Using PET-OMat-S in UPET, we calculate the mean nearest-neighbour distance of Cu5Br4F (I4/mmm) at several settings of the pressure, looking for the one that gives 2.41 Å within 0.01 Å. Runs are available at 0, 3, 6 and 9 GPa and at no other settings.

Our starting point is 3 GPa, which gives 2.36 Å. The value so far is too low. We know that pressure usually brings the atoms closer together, so the next setting to try is 0 GPa. It gives 2.41 Å. This is within the tolerance of the target, so the search ends here after two runs.